The question was which of these 15 films with (110) faces has an ionisation energy of 3.1 eV, give or take 0.1 eV. I ran the candidates one by one with HSE06 in VASP. All crystal structures come from an earlier relaxation with PBEsol. The table lists the band gap of every candidate. These values come from earlier calculations.

\begin{tabular}{lrrr}
\hline
candidate & crystal structure & film & band gap (eV) \\
\hline
HgTe(110) & zinc blende & 13.8 Å & 0.870 \\
ZnS(110) & zinc blende & 3.8 Å & 3.988 \\
LiTeH(110) & Pmc2\_1 & 3.7 Å & 4.016 \\
TiRhAs(110) & – & 8 Å, As at the surface & 0.611 \\
SrZnTe2(110) & – & 9 Å, Zn at the surface & 0.754 \\
GaSb(110) & zinc blende & 10.8 Å & 1.068 \\
PbCl2(110) & fluorite & 4.9 Å & 4.629 \\
BN(110) & zinc blende & 8.9 Å & 3.723 \\
Na3Bi(110) & Fm-3m & 5.4 Å & 0.375 \\
SiC(110) & zinc blende & 6.2 Å, H-capped & 3.441 \\
CdSe(110) & zinc blende & 8.6 Å & 2.322 \\
AlP(110) & zinc blende & 11.6 Å & 1.934 \\
YVO4(110) & I4\_1/amd & 10.1 Å & 4.279 \\
TiSiO4(110) & Imm2 & 9.7 Å & 1.984 \\
TiSnS4(110) & Imma & 5.0 Å & 1.601 \\
\hline
\end{tabular}

Among films with (110) faces, a larger band gap mostly goes with a higher ionisation energy. That guides the choice here.

First up was TiSnS4(110). The result was 6.6 eV.

That is too high, so I picked a crystal with a smaller band gap: Na3Bi(110), at 0.375 eV. It gave 3.1 eV.

That matches 3.1 eV within the tolerance. This is the one. It took two runs.